Using PBEsol in VASP, we calculate the maximum zone-centre phonon frequency without LO shift of 14 crystals of space group P-43m one by one until one reaches 367.8 cm⁻¹ within 20.0 cm⁻¹. The table below lists the volume per atom of every candidate from earlier calculations.

```
candidate,volume per atom (Å³)
Si3Bi4,30.5
Cd4SeS3,25.6
Al3InAs4,24.1
Al4Sb3As,27.6
Rb4ZrSe4,36.9
Al4AsN3,13.0
Ga4BiAs3,24.8
Rb4HfSe4,36.7
Zn4GeBr4,26.4
Si3C5,9.1
Rb4TiSe4,35.4
Rb4SnS4,33.0
Cu4NCl,15.8
TiNb3O8,10.2
```

Earlier work on crystals of space group P-43m shows the maximum zone-centre phonon frequency without LO shift mostly falling as the volume per atom rises, so candidates with a larger volume per atom are expected to have a lower maximum zone-centre phonon frequency without LO shift.

Si3Bi4 comes first and gives 324.9 cm⁻¹. Too low. The next candidate, Zn4GeBr4, has a smaller volume per atom (26.4 Å³) and yields 209.5 cm⁻¹. The rule of thumb fails for Zn4GeBr4, whose result moves away from the target, showing that the volume per atom does not settle everything. The search proceeds. Since the value lies below the target, we choose a smaller volume per atom and calculate Cu4NCl (15.8 Å³), which gives 691.5 cm⁻¹. A linear estimate from the last two results suggests a volume per atom of about 22.9 Å³. Among those left, Al3InAs4 is closest with 24.1 Å³. Its result is 360.0 cm⁻¹. It is the crystal the search is after, so no further candidate is checked.